Which of 11 crystals of space group Pmn2_1 has an isotopically pure lattice thermal conductivity at 300 K of 27.1 W/(m K), within 1.0 W/(m K)? Candidates are calculated one at a time, using PBEsol in the unnamed code. The mean atomic mass of all candidates is already at hand:

| candidate | mean atomic mass (u) |
|---|---|
| ZnCdSe2 | 84 |
| AlInP2 | 51 |
| GaAlSb2 | 85 |
| InAlSb2 | 96 |
| GaAlP2 | 40 |
| CdZnS2 | 60 |
| ZnCdO2 | 52 |
| Ga2SbAs | 84 |
| GaAlN2 | 31 |
| GaAlAs2 | 62 |
| Al2PN | 25 |

Among crystals of space group Pmn2_1, a higher mean atomic mass mostly goes with a lower isotopically pure lattice thermal conductivity at 300 K. Earlier results show this. The choice of candidate follows it.

First up: Al2PN, with a calculated isotopically pure lattice thermal conductivity at 300 K of 28.6 W/(m K). That is too high. The next candidate has a higher mean atomic mass: GaAlN2, at 31 u. It gives 136.2 W/(m K). Against expectation, GaAlN2 moved the result away from the target. The mean atomic mass does not explain everything. With the value above the target, a candidate with a higher mean atomic mass is needed, and InAlSb2 (96 u) gives 9.3 W/(m K). Linear estimate for the mean atomic mass: about 87 u. Nearest remaining candidate: GaAlSb2, at 85 u. Result: 26.5 W/(m K). The result matches 27.1 W/(m K). This crystal is the answer.